For Al3AsPN (P3m1), the question is which strain along [0001] under uniaxial stress gives a transverse strain of −0.350 % within 0.070 %. It is answered with PBEsol calculations, run in ABINIT 10.8.3. Only the settings -2.4, -1.2, +1.2 and +2.4 % are available for runs.

At −2.4 %, the first run yields 0.646 %.

Here the value is too high, and a crystal that is stretched in one direction usually shrinks across it. This points to −1.2 % as the next setting, which yields 0.313 %.

A straight line through the last two runs reaches the target at about +1.2 %. The nearest available setting is +1.2 %, which gives −0.366 %.

The target, −0.350 %, is reached within the tolerance, so the search ends.